Selecting from crystals of space group P-43m by lattice thermal conductivity at 300 K

Among 13 crystals of space group P-43m, we looked for a lattice thermal conductivity at 300 K of 30.5 W/(m K), within 5.0 W/(m K). The lattice thermal conductivity at 300 K was computed with PET-OMat-S in UPET for one candidate at a time.

The candidates and their Debye temperature, taken from earlier calculations, are given below.

| candidate | elastic Debye temperature (K) |
|---|---|
| AlIn3P4 | 326 |
| Si3C5 | 1240 |
| B4P3N | 1144 |
| Si7Ge | 560 |
| NaLi7Se4 | 341 |
| Mg3ZnSe4 | 255 |
| Cd4TeSe3 | 176 |
| Zn4SeS3 | 330 |
| Si3Ge5 | 408 |
| B4PN3 | 1469 |
| GaB3P4 | 734 |
| Cd4SeS3 | 212 |
| GaAl3N4 | 820 |

Earlier results for crystals of space group P-43m show that those with a higher Debye temperature mostly have a higher lattice thermal conductivity at 300 K. We used this to guide the choice. For Si7Ge, the first candidate, the lattice thermal conductivity at 300 K is 62.9 W/(m K). The value is too high. The next candidate, AlIn3P4, has a lower Debye temperature of 326 K and gives 32.5 W/(m K). Its value matches 30.5 W/(m K) within the tolerance, so this crystal is the one we looked for.